Candidate by candidate, PBE+D3(BJ) calculations in Quantum ESPRESSO test 10 crystals of three elements for a band gap within 0.070 eV of 0.953 eV. We take the structures as relaxed with r2SCAN and do not relax them again. The mean atomic mass of every candidate is already known, as the table below lists.

| candidate | structure | mean atomic mass (u) |
|---|---|---|
| ZnCS3 | R-3c | 34.7 |
| Zn2BiBr | R-3m | 104.9 |
| Cs3Sb2I9 | P-3m1 | 127.5 |
| Zn2SnO4 | Pbam | 44.8 |
| NaBiO2 | I4_1/amd | 66.0 |
| MgHg3S4 | Pm | 94.3 |
| Mg3Zn5O8 | Pm | 33.0 |
| MgHg3Se4 | Pm | 117.7 |
| Na2CO3 | P6_3/mmc | 17.7 |
| ZnHgS2 | Cm | 82.5 |

Among crystals of three elements, a higher mean atomic mass mostly goes with a smaller band gap, according to earlier results. The search uses this to pick its next candidate.

1. The search starts with Zn2BiBr. Its band gap is 0.000 eV.
2. Since the value lies below the target, we choose NaBiO2 for its lower mean atomic mass, 66.0 u. Its result is 0.978 eV.

The result meets the target of 0.953 eV, so this crystal is the answer.